Finding the strain along [001] under uniaxial stress that gives SiGeO4 (I4_1md) a wanted band gap

Calculations with revPBE in GPAW 26.7.0 are used to determine the strain along [001] under uniaxial stress at which the band gap of SiGeO4 (I4_1md) comes to 2.99 eV, within a tolerance of 0.02 eV. The structures used here were not relaxed with the same method but had been relaxed beforehand with PBEsol. The settings available for the runs are limited to -2, -1, 0, +1 and +2 %.

The search opens with a run at 0 %, and the result is 2.89 eV. The result is too low, but a single run leaves the direction open. A second calculation at −1 % gives 3.00 eV. With this result inside the tolerance, the search stops, having taken two runs in total. If we interpolate between the calculated points, the value of exactly 2.99 eV corresponds to roughly −0.91 %.